## How we set the mean nearest-neighbour distance of SiC (P3m1) by changing the pressure

The question was at which pressure the mean nearest-neighbour distance of SiC (P3m1) would reach 1.878 Å, within 0.001 Å, and we answered it with PBEsol calculations in Quantum ESPRESSO 7.5. Only the settings 0, 2.5, 5 and 7.5 GPa are admissible for the calculations.

To begin with we ran at 0 GPa, and the result was 1.885 Å. Since pressure usually brings the atoms closer together, and our value was too high, we went to 2.5 GPa next. It came out at 1.878 Å. That landed within the tolerance, which ended the search.